Which of 9 crystals that contain scandium reaches an effective electron mass of 0.31 mₑ within 0.02 mₑ? We answer this by calculating each candidate in turn with revPBE in FLEUR. Before these calculations, we relax the crystal structures with PBE.

The following table collects the band gap of the candidates, taken from earlier calculations.

<table>
<tr><th>candidate</th><th>structure</th><th>band gap (eV)</th></tr>
<tr><td>ScGaO3</td><td>R32</td><td>3.75</td></tr>
<tr><td>ScAlIn2N4</td><td>P2/m</td><td>0.78</td></tr>
<tr><td>ScAlO3</td><td>R-3c</td><td>3.95</td></tr>
<tr><td>YScAlN3</td><td>C2/c</td><td>0.64</td></tr>
<tr><td>ScInO3</td><td>R3c</td><td>2.78</td></tr>
<tr><td>Sc3InN4</td><td>Cmmm</td><td>0.83</td></tr>
<tr><td>ScInCu2O4</td><td>P-3m1</td><td>0.66</td></tr>
<tr><td>Sc3InN4</td><td>C2/m</td><td>1.03</td></tr>
<tr><td>ScInN2</td><td>R-3m</td><td>1.90</td></tr>
</table>

Earlier work on crystals that contain scandium shows the effective electron mass mostly rising together with the band gap, so candidates with a larger band gap are expected to have a larger effective electron mass. The search starts with ScAlIn2N4 and yields 0.14 mₑ. The result falls short of the target. We therefore pick Sc3InN4 (C2/m), whose band gap is larger at 1.03 eV, and obtain 0.48 mₑ. A linear estimate from the last two results suggests a band gap of about 0.91 eV. Among those left, Sc3InN4 (Cmmm) is nearest, at 0.83 eV. Its result is 0.31 mₑ. The search therefore ends with this crystal after three runs.